Search over strain along [010] under uniaxial stress for the volume per atom of CuPtAsS2 (Cmc2_1)

The strain along [010] under uniaxial stress giving CuPtAsS2 (Cmc2_1) a volume per atom of 17.68 Å³ (within 0.01 Å³) is sought. Each run uses PET-MAD-S 1.6 in UPET. Runs are available only at -2.4, -1.2, 0, +1.2 and +2.4 %.

The first calculation, at 0 %, gives 17.61 Å³. Because stretching a crystal usually gives it more volume, a value that is too low calls for a step toward +1.2 %. Run at +1.2 %: 17.69 Å³. At +1.2 %: 17.69 Å³. Meets 17.68 Å³. Search closed after two runs. For reference: 17.68 Å³ exactly at about +1.05 % (interpolated).